How we set the density of Ge8Se7S (Pm) by changing the biaxial strain in the (001) plane

We wanted to find the biaxial strain in the (001) plane at which Ge8Se7S (Pm) had a density of 5.497 g/cm³, give or take 0.030 g/cm³. For that we ran rev-vdW-DF2 in VASP. Only the settings -3, -1.5, 0, +1.5 and +3 % are admissible for the calculations.

We opened with a run at 0 %. It returned 5.229 g/cm³. Since stretching a crystal usually lowers its density, and our value was too low, we went to -1.5 % next. It came out at 5.363 g/cm³. A straight line through the last two runs reached the target at about -3.0 %. The nearest setting available was -3 %, and it gave 5.510 g/cm³. That fell inside the tolerance, and we were done after three runs.

For reference, this is every run we made, listed in the order we made them.

\begin{tabular}{lr}
\hline
strain (\%) & density (g/cm³) \\
\hline
0 & 5.229 \\
-1.5 & 5.363 \\
-3 & 5.510 \\
\hline
\end{tabular}